Selection among crystals that contain tellurium by band gap

Target: band gap = 1.21 eV ± 0.05 eV. Candidates: 9 crystals that contain tellurium. Method: revPBE in GPAW, one candidate per run. Structures: relaxed with PBEsol prior to these calculations.

The mean atomic mass of each candidate is already known and is listed below.

```
candidate,mean atomic mass (u)
TaNbVTe6 (Cm),121.16
Cd4TeSe2S (Pmm2),95.91
Ba2TiNbTe6 (P-3m1),118.10
Cd6TeSe4S (Cm),95.83
MgZnTe2 (P3m1),86.22
Zn4Te3Se (P-43m),90.41
InTe (I4/mcm),121.21
InAuTe2 (P3m1),141.75
Mg3Zn3Te5Se (P31m),82.17
```

For crystals that contain tellurium, earlier results indicate that the band gap is mostly smaller where the mean atomic mass is higher. The search uses this as a guide.

Calculation begins with Ba2TiNbTe6, which gives 0.00 eV.

Since the value lies below the target, Mg3Zn3Te5Se is chosen for its lower mean atomic mass of 82.17 u. It yields 1.23 eV.

This is the crystal sought. The search is complete after two runs.